### Solving for the biaxial strain in the (0001) plane at which CoCu (P3m1) reaches a target strain normal to the plane

Task: find the biaxial strain in the (0001) plane that brings the strain normal to the plane of CoCu (P3m1) to 0.3 %. The result may deviate by 0.1 %. We compute with PET-OMat-S in UPET. Only the following settings can be computed: -1, -0.5, +0.5 and +1 %.

We start at -1 %. The result is 0.6 %. The value so far is too high. We know that a crystal that is stretched in a plane usually gets thinner across it. The next setting is therefore +0.5 %. It gives -0.3 %. A linear estimate puts the target at about -0.50 %. The closest setting we can use is -0.5 %. This yields 0.3 %. Target reached: at -0.5 %, the value is 0.3 %. The search needed three runs.